## The band gap of TiO2 (Pbcn) as a function of biaxial strain in the (100) plane

The task is to find the biaxial strain in the (100) plane that brings the band gap of TiO2 (Pbcn) to 2.542 eV within 0.002 eV. To this end, calculations were performed with PBE in CP2K. Calculations can be carried out only at the following settings: -1.5, -0.75, 0, +0.75 and +1.5 %.

The initial run was made at +1.5 % and produced 2.422 eV. The starting setting was the most extreme one available. Its value fell short of the target. Settings on the far side do not exist, so the search moved the other way. With +0.75 %, the value is 2.478 eV. On a straight-line estimate through the last two results, the target lies at about -0.11 %. The next run was therefore made at 0 %, the nearest possible setting, and gave 2.533 eV. The last step went in the right direction but not far enough, so the next run was made further on, at -0.75 %. It gave 2.538 eV. A linear estimate from the last two results places the target at about -1.35 %. The run was made at -1.5 %, the closest setting available, and yielded 2.543 eV. The result is within the tolerance, so no further runs are required.

For reference, all runs reported so far are summarised in the table below, in order of execution.

| strain (%) | band gap (eV) |
|---|---|
| 1.5 | 2.422 |
| 0.75 | 2.478 |
| 0 | 2.533 |
| -0.75 | 2.538 |
| -1.5 | 2.543 |